Calculations with PBE in VASP are used to find the biaxial strain in the (110) plane at which the mean nearest-neighbour distance of GaAs (zinc blende) comes to 2.4939 Å, within 0.0020 Å. The available runs cover -1.5, -0.75, 0, +0.75 and +1.5 % and nothing in between.

The first run, at -1.5 %, gives 2.4621 Å. The value so far is too low. Since stretching a crystal usually moves its atoms apart, the next setting to try is -0.75 %, which gives 2.4752 Å.

A linear estimate based on the last two runs lands at about +0.32 %, so the next run uses 0 %, the nearest available setting. It gives 2.4888 Å. The last step was in the right direction but too small. Pushing on to +0.75 % gives 2.4937 Å. This lies close enough to the target to end the search.